The task is to find, among 11 point defects in crystals that contain sulfur, one with a change in volume per atom of 2.369 % (within 0.090 %). Candidates are calculated one by one using HSE06 in the unnamed code. We have the distance to the site's neighbours for all candidates from earlier calculations. They are listed here.

\begin{tabular}{lrrr}
\hline
candidate & crystal structure & defect & mean distance to neighbours (Å) \\
\hline
PbS & rock salt & Sn-doped, cell of 32 atoms & 3.0792 \\
AgGaS2 & I-42d & 6.25\% In & 2.4575 \\
HgS & zinc blende & 6.25\% Pb & 2.8096 \\
In2S3 & R-3c & Se-doped, cell of 40 atoms & 2.7112 \\
ZnS & P6\_3mc & Ge-doped, cell of 36 atoms & 2.5806 \\
Cu2ZnSnS4 & I-42m & Nb-doped, cell of 32 atoms & 2.3560 \\
Zr2S & CdI2 type & Se-doped, cell of 27 atoms & 2.6439 \\
BaBBiS4 & P-1 & Zn-doped, cell of 42 atoms & 2.2277 \\
TiS & NiAs type & Se-doped, cell of 36 atoms & 2.5380 \\
MgCd5S6 & P3m1 & As-doped, cell of 36 atoms & 2.6033 \\
Ga2S3 & P6\_1 & Se-doped, cell of 30 atoms & 2.4307 \\
\hline
\end{tabular}

The choice is guided by earlier results for point defects in crystals that contain sulfur. There, crystals with a larger distance to the site's neighbours mostly had a larger change in volume per atom. We start with AgGaS2 with 6.25% In and get 0.835 %. The last result sits below the target. Next comes HgS with 6.25% Pb, with its larger distance to the site's neighbours of 2.8096 Å, and it gives 2.427 %. This is the one. No further candidates are needed.